For AuBr (P4_2/ncm), the maximum gap near the Fermi level depends on the share of Au replaced by Pt. The aim is to find the setting that gives 1.368 eV within a tolerance of 0.060 eV, and rev-vdW-DF2 calculations in VASP 6.6.1 are used for this. The settings at which a calculation may be performed are restricted to 0, 6.25, 12.5 and 25 %.

The first run, at 12.5 %, gives 0.751 eV. The value falls short of the target, but one run does not show which way to go. A further run at 0 % is made, and 1.376 eV is obtained. Since this lies within the tolerance, no further run is needed. Interpolation between the calculated points places exactly 1.368 eV at roughly 0.16 %.